Finding the strain along [001] under uniaxial stress that sets the maximum zone-centre phonon frequency without LO shift of BeSiN2 (I-42d)

At which strain along [001] under uniaxial stress does the maximum zone-centre phonon frequency without LO shift of BeSiN2 (I-42d) reach 880.34 cm⁻¹, within 0.60 cm⁻¹? Calculations with PBEsol in VASP answer this. Only the values -1.6, -0.8, 0, +0.8 and +1.6 % can be sampled in the calculations.

At −0.8 %, the first run gives 886.04 cm⁻¹. Too high so far. To find the direction, a second run is made at 0 %, giving 883.89 cm⁻¹.

A linear estimate from the last two runs puts the target near +1.32 %. The closest setting is +1.6 %. It gives 878.59 cm⁻¹. The last two runs, joined by a straight line, point to about +1.07 %. At +0.8 %, the nearest available setting, the result is 881.41 cm⁻¹. We found no setting that fits. +0.8 % and +1.6 % are neighbouring settings, and their results bracket the target of 880.34 cm⁻¹. Both fall outside the tolerance. +0.8 % gives the closest value, 881.41 cm⁻¹. A straight line between the two results meets the target at about +1.10 %.